Our aim is to find the biaxial strain in the (0001) plane at which ZnBeS2 (P3m1) has an in-plane stress of -2.3 GPa, within 0.5 GPa. To this end we carry out a series of MACE-MPA-0 calculations in MACE 0.3.16. We should keep in mind that runs are possible only at -3, -1.5, +1.5 and +3 %.

Starting at -3 %, we obtain -5.5 GPa. So far the result is too low. Physics tells us that more stretching needs more tensile stress, and following that hint we move to -1.5 %, where the value comes out at -2.6 GPa. This meets the target of -2.3 GPa within the tolerance, which brings the search to an end.